This part asks at which biaxial strain in the (001) plane the volume per atom of In2AsN (Pmn2_1) comes to 22.443 Å³, with a tolerance of 0.050 Å³. To answer this, calculations were run with PBE in VASP 6.6.1. It should be kept in mind that runs are possible only at 0, +1.2, +2.4 and +3.6 %.

A first run is made at 0 %, and it gives 21.809 Å³. At this stage the value is too low. Since stretching a crystal usually gives it more volume, the search moved to +2.4 %, and the calculation there gave 22.430 Å³. This meets the target of 22.443 Å³ within the tolerance, and the search ends.